# Search over biaxial strain in the (001) plane for a target density in ZnSe (zinc blende)

At which biaxial strain in the (001) plane does the density of ZnSe (zinc blende) reach 5.246 g/cm³, within 0.008 g/cm³? Calculations with PBEsol in ABINIT 10.8.3 answer this question. At present, runs can be set up at 0, +1.2, +2.4 and +3.6 % only.

At +1.2 %, the first run gives 5.316 g/cm³. Because stretching a crystal usually lowers its density, a value that is too high calls for a move toward +2.4 %. The run there gives 5.271 g/cm³. The last two runs, joined by a straight line, point to about +3.1 %. Taking the nearest setting, +3.6 %, gives 5.231 g/cm³. Neither +2.4 % nor +3.6 % comes within the tolerance, although their results enclose 5.246 g/cm³ and no setting lies between them. Of the two, +3.6 % is closer, with 5.231 g/cm³. Interpolating linearly gives about +3.1 % as the point where 5.246 g/cm³ would be reached.